### Electron affinity of ZnHgBr4 (single layer) as a function of biaxial strain in its plane

For ZnHgBr4 (single layer), the biaxial strain in its plane is sought at which the electron affinity equals 5.07 eV to within 0.02 eV. The runs are done with PBE in CP2K 2026.2. The available settings are limited to 0, +1.2, +2.4 and +3.6 %.

At 0 %, the first result is 4.77 eV. Run one, at the end of the available range, fell short of the target. This left settings on a single side only. The next choice was +2.4 %, with a result of 4.97 eV. By a straight line through the two latest values, the target lies at about +3.6 %. At +3.6 %, the nearest setting, the result is 5.07 eV. This is within the tolerance. The search ends after three runs.